**A search among crystals that contain iron for a prescribed degree of spin polarisation near the Fermi level**

Which of 11 crystals that contain iron has a degree of spin polarisation near the Fermi level of 10.9 %, within 2.0 %? The candidates are calculated one by one with TM in VASP.

The known mean atomic masses of the candidates are listed in the table below.

```
candidate           mean atomic mass (u)
Fe2RuSn (F-43m)                     82.9
MnFe (R-3m)                         55.4
AlFe3 (Fm-3m)                       48.6
Fe2CoSn (F-43m)                     72.3
Fe2NiSn (F-43m)                     72.3
Fe2Si (P-3m1)                       46.6
Ba2FePbO6 (Fm-3m)                   63.4
Fe2IrSn (F-43m)                    105.7
FePd3 (Cu3Au type)                  93.8
FeCo (CsCl type)                    57.4
Fe2PtSn (F-43m)                    106.4
```

In earlier results for crystals that contain iron, the mean atomic mass and the degree of spin polarisation near the Fermi level mostly move in opposite directions: a higher mean atomic mass goes with a lower degree of spin polarisation near the Fermi level. This is used to select candidates.

For Fe2CoSn, the first candidate, the calculated degree of spin polarisation near the Fermi level is 27.6 %. With the value too high, Fe2RuSn is chosen next for its higher mean atomic mass of 82.9 u. Its result is 47.3 %. Contrary to expectation from the rule of thumb, the result for Fe2RuSn moved away from the target. The mean atomic mass is thus only a partial guide, and the search goes on. Since the value is too high, a candidate with a higher mean atomic mass follows, namely Fe2PtSn with 106.4 u. The calculation gives 12.2 %. Having reached the target after three runs, the search ends with this crystal.